For ZrHf (WC type), we searched for the biaxial strain in the (0001) plane at which the volume per atom equals 23.350 Å³ to within 0.090 Å³, using r2SCAN as implemented in VASP 6.6.1. Runs could be performed only at -3, -1.5, 0, +1.5 and +3 %.

The search begins at −3 %, with a result of 21.997 Å³. Our value is too low. We know that stretching a crystal usually gives it more volume, so the next setting to try is 0 %, and it yields 22.864 Å³.

A straight line through the last two runs reaches the target at about +1.7 %. The nearest available setting is +1.5 %, which gives 23.328 Å³. This is within the tolerance, so the search is complete.